## Which biaxial strain in the (001) plane gives HgSe (zinc blende) the right mean nearest-neighbour distance

Here we're looking for the biaxial strain in the (001) plane that gives HgSe (zinc blende) a mean nearest-neighbour distance of 2.674 Å, within 0.001 Å. The calculations are done with PBEsol in GPAW. The runs are limited to 0, +1.5, +3 and +4.5 %, with nothing in between.

At 0 %, the result is 2.662 Å.

We know that stretching a crystal usually moves its atoms apart. With the current value too low, the sensible next step is +1.5 %, and that gives 2.668 Å.

From a straight line through the last two runs, the target should be around +3.0 %. We run at +3 %, the nearest available setting, and get 2.675 Å.

That's within the tolerance of the target, so we can stop here.